**Dependence of the volume per atom of Ca2ZrHfS6 (R3) on pressure**

Calculations with PET-OMAD-S in UPET 0.3.1 are used to identify the pressure that brings the volume per atom of Ca2ZrHfS6 (R3) to 21.8 Å³, within 0.1 Å³. Only the settings 0, 2, 4 and 8 GPa are accessible to calculation.

The search begins at 0 GPa, where the result is 23.0 Å³. The result so far is too high. The relation that pressure lowers the volume per atom determines the side on which the search continues, and the calculation at 2 GPa yields 22.4 Å³. A straight line fitted to the last two values meets the target at approximately 4.0 GPa. The run at 4 GPa, the setting closest to this estimate, returns 21.8 Å³. This value lies within the tolerance, and the search concludes.